The task is to find an electron affinity of 2.292 eV, within 0.100 eV, among 9 films that contain chlorine. Candidates are calculated one at a time using LDA in GPAW 26.7.0. All crystals entered the calculations in structures previously relaxed with PBE.

Earlier calculations give the band gap of each candidate:

```
candidate       crystal structure    film  band gap (eV)
BiSeCl(010)                  Pnma   6.2 Å           1.42
InAuAsCl(100)              Pmn2_1   8.1 Å           0.54
KNaCl2(11-20)                R-3m   6.4 Å           3.94
CuCl(11-20)              wurtzite   3.8 Å           1.55
BaCl2(111)               fluorite  12.8 Å           4.97
Rb2TiCl6(111)               Fm-3m  17.7 Å           2.10
Rb5H4Cl(001)               I4/mmm  12.4 Å           2.54
RbLaCl4(11-20)               R-3m  10.2 Å           3.84
BaClF(100)                 P4/nmm   4.4 Å           5.44
```

For films that contain chlorine, earlier results link a larger band gap to a smaller electron affinity in most cases. Candidates are picked with this in mind. The first candidate is CuCl(11-20), and its electron affinity comes out as 3.654 eV. Too high. The next choice is RbLaCl4(11-20), whose band gap of 3.84 eV is larger, and its result is 3.204 eV. This is too high, so the next candidate has a larger band gap: BaCl2(111), with 4.97 eV. It gives 2.299 eV. This is within the tolerance, so this crystal is the one sought.